Finding the biaxial strain in the (0001) plane that gives NaLiS2 (P3m1) a target strain normal to the plane

Question: at which biaxial strain in the (0001) plane does the strain normal to the plane of NaLiS2 (P3m1) come to -0.357 %, within 0.050 %? I answer it with PBEsol calculations in GPAW 26.7.0. I can only run the calculation at -1.5, -0.75, +0.75 and +1.5 %.

Starting point -1.5 %. Result: 0.532 %. The value so far is too high. Since a crystal that is stretched in a plane usually gets thinner across it, I moved to -0.75 %, which gave 0.261 %. A straight line through the last two runs reaches the target at about +0.96 %. The nearest setting available is +0.75 %, which gives -0.257 %. Right direction, but not far enough. I go on to +1.5 %. It gives -0.505 %. The results for +0.75 % and +1.5 % lie on either side of -0.357 %, and these two settings are neighbours. Both are outside the tolerance, so the search stops here. +0.75 % comes closest, with -0.257 %. A linear estimate gives +1.05 % for the target.